**Selecting from crystals of space group P2/m by their Young's moduli**

Among 12 crystals of space group P2/m, we look for one whose Young's modulus comes to 98.2 GPa, allowing 10.0 GPa. The Young's modulus is obtained with PET-OMat-S in UPET 0.3.1, candidate by candidate.

As a starting point, the mean nearest-neighbour distance of each candidate is taken from earlier calculations and shown in the table.

| candidate | mean nearest-neighbour distance (Å) |
|---|---|
| Ge3SeS2 | 2.743 |
| MnFe2CoPt2 | 2.534 |
| Co2CuAg | 2.583 |
| TiPdTe2S2 | 2.535 |
| Ge4Te2SeS | 2.842 |
| Ta3WN4 | 2.227 |
| Al3CoNi2 | 2.476 |
| Y4Sc3AlN8 | 2.297 |
| ZrHf2TiN4 | 2.234 |
| Al3WN4 | 2.039 |
| CrMoC2S2 | 2.059 |
| CoNi2Pt | 2.573 |

In the search that follows, one guide is the trend seen earlier for crystals of space group P2/m: where the mean nearest-neighbour distance is larger, the Young's modulus is mostly lower.

The search starts with Ge4Te2SeS. Its Young's modulus is 76.1 GPa. The result lies below the target. The next candidate therefore has a smaller mean nearest-neighbour distance, namely Ge3SeS2 at 2.743 Å, and gives 85.4 GPa. A linear estimate from the two latest results places the target near a mean nearest-neighbour distance of 2.607 Å. Among the remaining candidates, Co2CuAg (2.583 Å) is closest, and its result is 147.7 GPa. In this case the search yields no crystal that meets the requirement. According to the calculations and the rule that directed the choice of candidates, the mean nearest-neighbour distance sought lies between 2.583 Å and 2.743 Å. None of the untried crystals has a value there. The closest of the results, 85.4 GPa, was obtained for Ge3SeS2 in the course of three runs.